For NbWMo2Se8 (P-6m2), the strain along [1-100] under uniaxial stress that gives a uniaxial stress of -1.81 GPa, within 0.20 GPa, is sought here with rev-vdW-DF2 in VASP. Calculations can be carried out only at the following settings: -1.5, -0.75, +0.75 and +1.5 %.

At -0.75 %, the first run gives -1.10 GPa.

Physically, more stretching needs more tensile stress. The value so far being too high, the next run uses -1.5 % and produces -2.33 GPa. Since -1.5 % and -0.75 % are adjacent settings whose results enclose the target of -1.81 GPa, no further setting can be tried, and neither result is within the tolerance. The closest value is -2.33 GPa, from -1.5 %. By linear interpolation, the target would be reached at about -1.18 %.